# Searching crystals that contain tin for a wanted mean nearest-neighbour distance

Problem: which of 15 crystals that contain tin has a mean nearest-neighbour distance of 2.086 Å, to within 0.020 Å? We calculate the mean nearest-neighbour distance with PET-OMAD-S in UPET, one candidate at a time.

The following table gives the known mean atomic mass of each candidate.

```
candidate             structure  mean atomic mass (u)
ZnSnSeC              I2_12_12_1                  68.8
CdCu2SnTeSe3               Aem2                  90.3
SiGe2Sn                    P3m1                  73.0
SnF2                   fluorite                  52.2
Mg2SnO4                    Imma                  33.0
ZnSnN2                       Pm                  53.0
BeSnP2                    I-42d                  47.4
HfGe2Sn                     R3m                 110.6
MgZnSn             half-Heusler                  69.5
Si12Sn3C                  I-4m2                  44.1
CaSnO3         cubic perovskite                  41.4
Cu2HgSnSeS3                  Cm                  77.7
NiCuPdSn                  F-43m                  86.8
BaCuSnO4                   I4mm                  54.8
Zn2SnPbSb2As2              Fmm2                 106.3
```

Among crystals that contain tin, a higher mean atomic mass has so far mostly gone with a larger mean nearest-neighbour distance. This guides the choice of the next candidate.

Our first candidate, HfGe2Sn, gives 2.635 Å. The value exceeds the target, so BaCuSnO4, with a lower mean atomic mass of 54.8 u, comes next and gives 2.099 Å. We have found the crystal we were looking for, after two runs.